### Volume per atom among crystals that contain phosphorus

Which of 9 crystals that contain phosphorus has a volume per atom of 22.263 Å³, within 0.400 Å³? Candidates are calculated one after another with PET-OMAD-S in UPET 0.3.1. Below, the candidates appear with their mean atomic mass, which is known in advance.

```
candidate          mean atomic mass (u)
AlIn5P6 (P31m)                     65.6
Al12Sb3As8P (Cm)                   55.0
RuP4 (P-1)                         45.0
RbBa2PCl2 (P-6m2)                  77.0
YRu2P2 (I4/mmm)                    70.6
Al2Ga3As4P (Cm)                    59.4
GaBPN (P3m1)                       31.4
B2SbP (P-4m2)                      43.6
In5As2PN2 (R3m)                    78.3
```

Among crystals that contain phosphorus, a higher mean atomic mass has mostly gone with a larger volume per atom in earlier results, and the search uses this to choose.

1. The search opens with AlIn5P6, whose volume per atom comes out as 24.488 Å³.
2. With the result too high, Al2Ga3As4P is chosen for its lower mean atomic mass of 59.4 u. It returns 22.251 Å³.

That value meets the target of 22.263 Å³, so this crystal is the one looked for.